Target: a volume per atom of 11.219 Å³, within 0.700 Å³. Candidates: 12 crystals of space group P1. Method: PBEsol in the unnamed plane-wave code, one candidate per run.

The table lists the known mean atomic mass of each candidate.

| candidate | mean atomic mass (u) |
|---|---|
| InCuSeS | 72.3 |
| Si8Ge3Sn | 46.8 |
| Al5Ga2InAs2P6 | 45.3 |
| Na2H6SeSO10 | 16.2 |
| AlGa2In3As6 | 80.0 |
| Ga6In6Sb9AsP2 | 97.5 |
| Sr4Ca2Li3Pt3 | 86.4 |
| Sc2AlGa4InO12 | 35.1 |
| TiV7O16 | 27.5 |
| KNaLi6Pb2O8 | 35.9 |
| Si3GeO8 | 23.7 |
| YAl6GaIn4N12 | 39.5 |

The choice draws on earlier results for crystals of space group P1: there, a higher mean atomic mass usually comes with a larger volume per atom. For Al5Ga2InAs2P6, the first candidate, the volume per atom comes out as 21.523 Å³. A lower mean atomic mass should lower the result, so Na2H6SeSO10 (16.2 u) follows and gives 11.212 Å³. This crystal is the one sought, and the search ends.